The aim is to find the pressure that gives RuMo3 (P2_1/m) a lattice parameter b of 2.7256 Å, to within 0.0020 Å. We run calculations with r2SCAN in VASP 6.6.1 to find it. Only the following settings are possible for the runs: 0, 3, 6 and 12 GPa.

The first run is at 3 GPa. It gives 2.7349 Å. It is known that pressure usually shortens the lattice parameters. The current value is too high, so the next setting was 12 GPa. This run gave 2.7094 Å. The last two runs give a linear estimate of about 6.3 GPa. The nearest available setting is 6 GPa. It gives 2.7259 Å. This result is within the tolerance. The search took three runs in total.